A target minimum direct gap among crystals of space group R3m

Which of these 14 crystals of space group R3m reaches a minimum direct gap of 0.99 eV, within 0.06 eV? We find out by running r2SCAN+D3(BJ) in GPAW on one candidate after another.

The table lists the volume per atom of each candidate, as known from earlier calculations.

| candidate | volume per atom (Å³) |
|---|---|
| GaTe | 30.2 |
| BiSbTeSe2 | 29.7 |
| GaInS2 | 23.7 |
| AlBP2 | 15.9 |
| GaTlTeSe | 29.9 |
| ZnCdSe2 | 25.2 |
| AlInO3 | 11.7 |
| TiSeS | 20.7 |
| GaS | 21.6 |
| GaInAsP | 24.0 |
| Ga2AsP | 21.4 |
| SiPbAs2 | 28.9 |
| GaSe | 24.5 |
| Ga2TeS | 25.8 |

The choice is guided by earlier results for crystals of space group R3m, in which those with a larger volume per atom mostly have a smaller minimum direct gap. First up is AlInO3, with a minimum direct gap of 1.24 eV. That is too high, so next we take a crystal with a larger volume per atom: AlBP2, whose volume per atom is 15.9 Å³. It gives 1.85 eV. The result for AlBP2 moved away from the target, against the rule of thumb, so the volume per atom is not all that counts. We carry on with the search. Since the result is above the target, we pick GaSe, with a larger volume per atom of 24.5 Å³. Result: 1.45 eV. Too high, so we move to a larger volume per atom and try SiPbAs2 (28.9 Å³), which gives 0.50 eV. A linear estimate from the last two results points to a volume per atom of roughly 26.6 Å³. The closest remaining candidate is Ga2TeS, at 25.8 Å³, which gives 0.98 eV. That is within the tolerance, so the search is over.